The in-plane stress of TaFePb2O6 (P4/mmm) as a function of the biaxial strain in the (100) plane

The question is at which biaxial strain in the (100) plane the in-plane stress of TaFePb2O6 (P4/mmm) reaches −3.034 GPa, within 0.500 GPa. Calculations with PBE in VASP provide the answer. Only the settings -2, -1, +1 and +2 % can be examined, as the runs are restricted to these values.

The value obtained at +1 %, the starting point, is 2.628 GPa. Because more stretching needs more tensile stress, a result that is too high points to the side of the range where −2 % lies, and the run at that setting gave −5.854 GPa. Drawing a straight line through the last two points suggests a setting of about −1.0 %. The calculation at −1 %, the nearest possible value, gives −2.853 GPa. That result falls within the tolerance, which brought the search to an end.